# Solution: a crystal among crystals that contain sulfur with a set band gap

Problem: find a crystal among 14 crystals that contain sulfur with a band gap of 1.48 eV, within 0.09 eV. Method: calculate the band gap with AM05 in Elk 10.4.9, candidate by candidate. The structures used here come from an earlier relaxation with PBEsol. The mean atomic mass of every candidate is already known and is listed below.

| candidate | mean atomic mass (u) |
|---|---|
| LiAgS (Cmcm) | 49.0 |
| ZnPbS2 (Pmmn) | 84.2 |
| ZrS (rock salt) | 61.6 |
| Cd2TeS (P-4m2) | 96.1 |
| HfSnSO (P3m1) | 86.3 |
| Cd4Se3S (P-43m) | 89.8 |
| ZnS (P6_3mc) | 48.7 |
| AgAuS (Cmcm) | 112.3 |
| Be4TeS3 (P-43m) | 32.5 |
| Be2TeS (P-4m2) | 44.4 |
| ZnIn2S4 (I-4) | 60.5 |
| ZnCd2SeS2 (P3m1) | 72.2 |
| Sr3SO2 (P-3m1) | 54.5 |
| LaS (rock salt) | 85.5 |

In crystals that contain sulfur, as earlier results show, the band gap is mostly smaller where the mean atomic mass is higher. This points to which candidate to take.

For the first candidate, HfSnSO, the calculation gives 0.00 eV.

This is too low, so the next candidate should have a lower mean atomic mass: Be2TeS, with 44.4 u. It gives 1.54 eV.

This is the crystal we were looking for, so the search ends here.